We looked for the biaxial strain in the (001) plane that brings the mean nearest-neighbour distance of Al5AgSe8 (F-43m) to 2.4755 Å (tolerance 0.0020 Å), calculating with PBE in ABINIT 10.8.3. Only -4.5, -3, -1.5 and 0 % can be used as settings for the runs.

The first run, at 0 %, gives 2.5073 Å. Because stretching a crystal usually moves its atoms apart, a result that is too high calls for a move towards -1.5 %. That run gives 2.5004 Å. The result moved towards the target without reaching it. Going further, to -4.5 %, gives 2.4720 Å. Since -4.5 % and -1.5 % bracket the target, the next run is at -3 %, which gives 2.4764 Å. This is close enough to 2.4755 Å, and the search ends after four runs.